Picking one of the crystals that contain silicon by its band gap

Which of these 16 crystals that contain silicon has a band gap of 5.905 eV, within 0.100 eV? To answer that, the candidates were calculated one at a time with PBE+D3(BJ) in SIESTA. The crystal structures themselves had been relaxed beforehand with a different method, PBE. What we did know from the start is the mean atomic mass of each crystal:

| candidate | structure | mean atomic mass (u) |
|---|---|---|
| Si7GeC8 | P3m1 | 22.83 |
| Si2GeN4 | Cc | 26.40 |
| SnSiO4 | I4_1md | 35.13 |
| Si3GeC2 | C2 | 30.15 |
| SnSiO4 | Pmmm | 35.13 |
| SiGeN2O | Cm | 28.95 |
| Si2Ge3SnN8 | Pm | 36.06 |
| Zn2SiO4 | I-42d | 31.83 |
| ZnSiN2 | Pna2_1 | 30.37 |
| Si3Ge3N8 | R-3m | 29.59 |
| SiO2 | C222_1 | 20.03 |
| SiGeO4 | C2 | 27.45 |
| SiGe5N8 | R-3m | 35.95 |
| Na4SiGeO6 | Cm | 24.06 |
| MgZn3Si2Sn2N8 | C2 | 39.13 |
| SiO2 | rutile | 20.03 |

The choice is guided by earlier results for crystals that contain silicon: in those, a higher mean atomic mass mostly came with a smaller band gap.

1. For the first run I took SiGeN2O, and the result is 3.543 eV.
2. Since the value falls short, the next candidate is SiO2 (C222_1), whose mean atomic mass of 20.03 u is lower. The result is 5.966 eV.

This crystal is the answer, since its result is within the tolerance of the target.